### Screening crystals of space group F-43m for a chosen longitudinal speed of sound

Which of 9 crystals of space group F-43m has a longitudinal speed of sound of 3.91 km/s, within 0.20 km/s? I calculated the longitudinal speed of sound with PBEsol in VASP, one candidate at a time.

Earlier calculations give the mean nearest-neighbour distance of all candidates, as listed below.

```
candidate   mean nearest-neighbour distance (Å)
TiInFeCo                                   2.59
TiGaFeCo                                   2.48
TiAlFeCo                                   2.48
TiSiO4                                     1.66
HfTeS                                      2.64
Mg4TiSiO8                                  1.83
ZrNi4Cu                                    2.47
CaLaTiAlO6                                 2.04
CsKNaAlH6                                  2.07
```

For crystals of space group F-43m, earlier results indicate that a larger mean nearest-neighbour distance mostly goes with a smaller value of longitudinal speed of sound, and I chose the candidates with this in mind. I started with TiAlFeCo, which gives 7.59 km/s. Since the result is too high, the next candidate has a larger mean nearest-neighbour distance. I chose HfTeS (2.64 Å), which gives 3.06 km/s. A straight line through the last two results puts the target at a mean nearest-neighbour distance of about 2.61 Å. Of the remaining candidates, TiInFeCo comes nearest, at 2.59 Å. It gives 6.04 km/s. I made three runs in total and did not find the crystal I was looking for. By the rule behind the search and the values obtained, its mean nearest-neighbour distance should lie between 2.59 Å and 2.64 Å. None of the candidates left untried falls in that window. The nearest value came from HfTeS, with 3.06 km/s.